# Reaching a target minimum direct gap in CdCO3 (R-3c) by adjusting the pressure

The target is a minimum direct gap of 6.435 eV for CdCO3 (R-3c), with a tolerance of 0.020 eV. Runs with PBE0@PBE in GPAW are made at different values of the pressure until it is met. All calculations start from structures that had been relaxed with PBEsol. Runs can be carried out at 0, 3, 6 and 12 GPa, and at no other setting.

The search begins at 12 GPa, which yields 6.711 eV. The first run used an extreme setting, and its value was too high. Only settings on one side therefore remain. The next run uses 6 GPa. It gives 6.542 eV. Drawing a straight line through the two latest points places the target near 2.2 GPa. The run is made at 3 GPa, the nearest available setting, and gives 6.434 eV. This meets the target of 6.435 eV within the tolerance. Three runs were needed in total.